Which strain along [001] under uniaxial stress gives NbCrN2 (P4/mmm) a Fermi velocity of 6.176 ×10⁵ m/s? A deviation of up to 0.010 ×10⁵ m/s is accepted. The Fermi velocity is calculated with PBEsol in VASP 6.6.1. The choice of setting is limited to -0.8, 0, +0.8 and +1.6 %.

Start at 0 %. This gives 6.104 ×10⁵ m/s.

This is too low. With a single run the direction is unknown, so we test +0.8 % and get 6.019 ×10⁵ m/s.

A straight line through the last two runs reaches the target near -0.68 %. The nearest available setting is -0.8 %, which gives 6.172 ×10⁵ m/s.

The target is 6.176 ×10⁵ m/s, and this result lies within the tolerance. We stop here.